**Finding the biaxial strain in the (10-10) plane that gives InSe (R3m) a chosen minimum direct gap**

This part searches for a value of the biaxial strain in the (10-10) plane that brings the minimum direct gap of InSe (R3m) to 1.47 eV. Results within 0.01 eV count as a match. The method is evGW0@r2SCAN, and the program is VASP. A relaxation with HSE06+D3 was done first. The calculations here use the resulting structures. We were limited to runs at -2.4, -1.2, 0, +1.2 and +2.4 %.

A first run is made at 0 %. It gives 1.43 eV. This is too low. One result is not enough to tell which way to change the setting. I therefore tried −1.2 %, which gives 1.40 eV.

The last two runs define a straight line. This line reaches the target at roughly +1.6 %. The run at the nearest setting, +1.2 %, gives 1.45 eV. Following a straight line through the last two points, the target lies near +2.2 %. The next run is therefore at +2.4 %. It gives 1.47 eV. This meets the target of 1.47 eV. The answer is +2.4 %, with 1.47 eV. It took four runs in total.